# Search over biaxial strain in the (110) plane for a set minimum direct gap of Ba2TiSnO6 (P4/mmm)

At what biaxial strain in the (110) plane does the minimum direct gap of Ba2TiSnO6 (P4/mmm) reach 1.984 eV, within 0.008 eV? To be settled by PBEsol calculations in VASP 6.6.1. Calculations are limited to the settings -2.25, -1.5, -0.75 and 0 %.

Run 1, at −2.25 %, gives 1.961 eV.
A value below the target at the end of the range leaves only one direction open. The run with −1.5 % comes next and gives 2.001 eV.
No setting meets the tolerance. −2.25 % and −1.5 % are neighbours and the target of 1.984 eV lies between their results, but neither is close enough. Closest is −1.5 %, at 2.001 eV. A straight line between the two reaches the target at about −1.82 %.